Which of these 10 crystals that contain tin has a volume per atom of 18.2 Å³, within 0.4 Å³? Each candidate is calculated in turn, with PBE in VASP. For each candidate the mean atomic mass is available in advance:

| candidate | mean atomic mass (u) |
|---|---|
| Sr2TaSnO6 (C2/m) | 57 |
| Ti2SnPb3O9 (Pm) | 65 |
| YSn3 (Cu3Au type) | 111 |
| SiGeSn2O8 (P-1) | 39 |
| Er2Cr3Sn5 (C2/c) | 108 |
| Zr6Mn7Ga8Sn8 (I4/mmm) | 84 |
| FeSn (P6/mmm) | 87 |
| VSnPbC (Pmm2) | 97 |
| Cu5SnO6 (P3m1) | 44 |
| Tm4Ga6NiSn6 (Im-3m) | 110 |

The choice rests on earlier results for crystals that contain tin. In these, the mean atomic mass and the volume per atom mostly rise together.

The first candidate is Er2Cr3Sn5. Its volume per atom comes out at 22.2 Å³. The result is above the target. So the next pick is FeSn, with a lower mean atomic mass of 87 u. It gives 18.0 Å³. The result is within the tolerance. The search ends with this crystal.